# Finding the strain along [1-100] under uniaxial stress that gives Bi4As2Se3 (P-3m1) a chosen uniaxial stress

For Bi4As2Se3 (P-3m1), we need the strain along [1-100] under uniaxial stress at which its uniaxial stress comes to 1.13 GPa within 0.10 GPa. We find it with r2SCAN+D3(BJ) runs in VASP. Runs can only be done at -1.5, -0.75, +0.75 and +1.5 %.

At -1.5 %, the first result is -1.21 GPa. So far the result is too low. Given that more stretching needs more tensile stress, +0.75 % is the natural next step, and it gives 0.60 GPa. The linear estimate from the last two runs is about +1.41 %. At +1.5 %, the nearest setting available, the result is 1.19 GPa. Since this falls within the tolerance, no further run is needed.